Runs with PBEsol in SIESTA are used to find the strain along [100] under uniaxial stress at which Ba2ZrTaO6 (P4/mmm) reaches a mean nearest-neighbour distance of 2.2032 Å. A deviation of up to 0.0007 Å is accepted. The runs are limited to -2, -1, 0, +1 and +2 %.

The search begins with a run at 0 %, which gives 2.2162 Å. The value so far is too high. We know that stretching a crystal usually moves its atoms apart. This points to −1 % as the next setting. It gives 2.2097 Å.

A straight line through the last two runs reaches the target at about −2.0 %. The nearest available setting is −2 %. It gives 2.2033 Å. The result lies within the tolerance. No further runs are needed.

The table below lists all runs in the order they were made.

| strain (%) | mean nearest-neighbour distance (Å) |
|---|---|
| 0 | 2.2162 |
| −1 | 2.2097 |
| −2 | 2.2033 |